The task: find the pressure at which Al2Au (antifluorite) has a volume per atom of 18.24 Å³, within 0.05 Å³. We use PBE in CP2K for each run. The calculations can be done at 0, 1.5, 3 and 6 GPa. No other settings are available.

The first try is at 3 GPa, and it gives 17.98 Å³. With the value too low, we look to what we know: pressure lowers the volume per atom. This points to 0 GPa, which gives 18.46 Å³.

From the last two runs, a linear estimate puts the target at about 1.4 GPa. We take 1.5 GPa, the closest available. It gives 18.21 Å³. The search ends here, after three runs, since this result meets the target within the tolerance.